Searching crystals with the zinc-blende structure for a chosen band gap

The task is to find, among 11 crystals with the zinc-blende structure, one with a band gap of 1.2 eV, give or take 0.1 eV. Each candidate is calculated in turn with optB88-vdW in SIESTA.

The following table shows the volume per atom of each candidate. These values come from earlier calculations.

```
candidate  volume per atom (Å³)
AlAs                       23.9
ZnSe                       24.1
AlSb                       30.6
SrO                        21.9
GaSb                       30.5
BeSe                       17.4
InAs                       30.0
BAs                        14.4
SiC                        10.7
GaAs                       24.1
InSb                       36.8
```

For crystals with the zinc-blende structure, the volume per atom and the band gap tend to move in opposite directions. Earlier results show that a larger volume per atom mostly means a smaller band gap. The search follows that hint.

The first calculation is for BeSe. It yields 3.2 eV. That is too high, so the next candidate should have a larger volume per atom. The choice is GaSb, whose volume per atom is 30.5 Å³. It gives 0.0 eV. That is too low, so the next candidate should have a smaller volume per atom. The choice is SrO, whose volume per atom is 21.9 Å³. It gives 2.5 eV. This is above the target. A candidate with a larger volume per atom should help, and ZnSe has one, at 24.1 Å³. Its result is 1.1 eV. This crystal is the one the search was looking for.